The aim is to find the biaxial strain in the (100) plane that gives Cd4Te3Se (Cm) a strain normal to the plane of 2.0 %, to within 0.2 %. We run calculations with PET-OMat-S in UPET to find it. Only the following settings are possible for the runs: -2.4, -1.2, +1.2 and +2.4 %.

We begin with a run at +2.4 %. It gives -1.7 %.

It is known that a crystal that is stretched in a plane usually gets thinner across it. The current value is too low, so the next setting was -1.2 %. This run gave 0.9 %.

Fitting a straight line to the last two runs, we expect the target at about -2.7 %. We run at -2.4 %, as close as we can get. The result is 1.9 %.

This is within the tolerance of the target, so the search ends.

The next table shows every run in the order it was done.

| strain (%) | normal strain (%) |
|---|---|
| 2.4 | -1.7 |
| -1.2 | 0.9 |
| -2.4 | 1.9 |